SiO2 (rutile): finding the strain along [001] under uniaxial stress that gives the wanted band gap

At what strain along [001] under uniaxial stress does the band gap of SiO2 (rutile) reach 5.23 eV, within 0.02 eV? We answer this with PBEsol calculations in Quantum ESPRESSO. The calculations can be done at 0, +1, +2 and +3 %. No other settings are available.

The first try is at 0 %, and it gives 5.37 eV.

Since the first setting was at the end of the list and gave a value that is too high, the remaining settings all lie on one side. We take +1 %. The result is 5.24 eV.

Target met: +1 % gives 5.24 eV. In total we made two runs.